Which of 14 crystals of two elements has an effective electron mass of 0.31 mₑ, within 0.04 mₑ? The effective electron mass is calculated with PBEsol+D3(BJ) in GPAW, one candidate at a time. Before these calculations, the structures had been relaxed with r2SCAN+D3(BJ). Below are the candidates with their minimum direct gap, taken from earlier calculations.

```
candidate	structure	minimum direct gap (eV)
AlSe	C2/m	2.0
SnSe2	CdI2 type	1.0
SnS2	CdI2 type	1.8
AsI3	R-3	2.1
CdCl2	R-3m	3.6
HCl	Cmc2_1	5.8
TeBr2	rutile	0.7
TeCl4	I4_1/amd	2.9
SiSe2	Ibam	1.9
TeI4	I4_1/amd	1.4
GaSe	P6_3mc	0.9
Bi2Se3	R-3m	0.3
HBr	Cmc2_1	4.7
CdI2	P6_3mc	2.3
```

Earlier results for crystals of two elements show that a larger minimum direct gap mostly goes with a larger effective electron mass. This guides the choice among these candidates.

For the first candidate, Bi2Se3, the effective electron mass is 0.12 mₑ.

Since the result is too low, the next choice is SnSe2, with a larger minimum direct gap of 1.0 eV. The calculation gives 0.30 mₑ.

The result matches the target within the tolerance. The search ends with this crystal after two runs.